## A target band gap among crystals of space group Cm that contain phosphorus

Among 9 crystals of space group Cm that contain phosphorus, one with a band gap of 0.6 eV, within 0.1 eV, is sought. Candidates are calculated one at a time with revPBE in GPAW. The crystal structures were relaxed beforehand with PBEsol. The known mean atomic masses of the candidates are listed below.

```
candidate   mean atomic mass (u)
In2AsP                      83.9
Ga5BP6                      45.4
B2PN                        16.7
Ga5As3P2                    63.5
AlGa3As2P2                  56.0
Ga5InP6                     54.1
AlGa5P6                     46.8
AlGa3AsP3                   50.5
Ga3InAsP3                   61.5
```

Earlier results for crystals of space group Cm that contain phosphorus link mean atomic mass and band gap: where the mean atomic mass is higher, the band gap is mostly smaller. This rule guides the search. First up is AlGa3As2P2, with a result of 1.4 eV. Too high, so the search moves to a higher mean atomic mass. Ga5As3P2, at 63.5 u, gives 1.1 eV. A linear estimate puts the target near a mean atomic mass of 76.0 u, so In2AsP, the nearest remaining at 83.9 u, comes next. The result is 0.3 eV. No untried candidate has a mean atomic mass between 63.5 u and 83.9 u, which is where the results so far and the search rule put the wanted crystal. The search therefore stops. Its closest result was 0.3 eV, for In2AsP.